### Which biaxial strain in the (010) plane gives AlNi (C2/m) the required density

EAM calculations in LAMMPS locate the biaxial strain in the (010) plane that gives AlNi (C2/m) a density of 5.66 g/cm³, within 0.01 g/cm³. We can run calculations only at -2, -1, 0, +1 and +2 %.

At -2 %, the first run yields 5.94 g/cm³.

The current result is too high, and stretching a crystal usually lowers its density. The search therefore tries 0 % next and obtains 5.81 g/cm³.

A linear estimate from the last two results points to roughly +2.3 %, so the next run goes to +2 %, the closest available setting, and returns 5.66 g/cm³.

That meets the target of 5.66 g/cm³ within the tolerance, and the search stops.